At which share of Sc replaced by Al does YSc4N5 (Immm) attain a band gap of 1.475 eV, within 0.070 eV? PBEsol calculations in Quantum ESPRESSO address this. The accessible settings are limited to 0, 25, 50, 75 and 100 %.

Starting from 0 %, the result is 0.000 eV. Starting from the outermost setting produced a result that was too low. This leaves one side of the range, and 25 % is tried next, giving 0.179 eV. The last step went the right way but not far enough, so 50 % is next. It gives 0.464 eV. Since the previous step did not go far enough, 75 % is tried and returns 0.964 eV. Moving further in the same direction, we run at 100 % and obtain 1.480 eV. This lies within the tolerance of the target, so the search ends after five runs.